Among 12 crystals of space group P3m1, we search for one with a mean nearest-neighbour distance of 2.440 Å within 0.020 Å, calculating each candidate separately with PBEsol in VASP 6.6.1. Already available for each candidate is its mean atomic mass, as listed here.

| candidate | mean atomic mass (u) |
|---|---|
| Hg2Pb2SeS3 | 123.8 |
| MnSnBiN | 99.2 |
| Al4Ga4AsP7 | 42.4 |
| Al2B2SbN3 | 29.9 |
| LaAgSeO | 85.4 |
| TaNb2N3 | 68.1 |
| AlGa3As2N2 | 51.8 |
| FeNiPt | 103.2 |
| TaNb2CN2 | 67.8 |
| MoGeC2 | 48.2 |
| ZnCuTe2 | 96.0 |
| Ge3Pb2C3 | 83.5 |

For crystals of space group P3m1, a higher mean atomic mass mostly goes with a larger mean nearest-neighbour distance, as earlier results show. We use this to choose. We begin with ZnCuTe2 and obtain 2.550 Å. Too high, then. Next is LaAgSeO, whose mean atomic mass of 85.4 u is lower, and it yields 2.430 Å. That result matches the target of 2.440 Å, and the search stops after two runs.